We have been determining, by calculation with AM05 in SIESTA, which biaxial strain in the (0001) plane gives MgCdS2 (R3m) a mean nearest-neighbour distance of 2.502 Å to within 0.001 Å. The calculations could only be carried out at 0, +0.5, +1 and +1.5 %, so the answer has to be read from these settings.

Our starting point was 0 %, where the calculation gave 2.492 Å. The value obtained so far was too low, and since stretching a crystal usually moves its atoms apart, the search moved to +0.5 %, which gave 2.495 Å. The last two runs, joined by a straight line, point to about +1.67 %. At +1.5 %, the nearest setting we could use, the calculation gave 2.502 Å. The run at +1.5 % gave 2.502 Å, which satisfies the target of 2.502 Å. In total the search took three runs.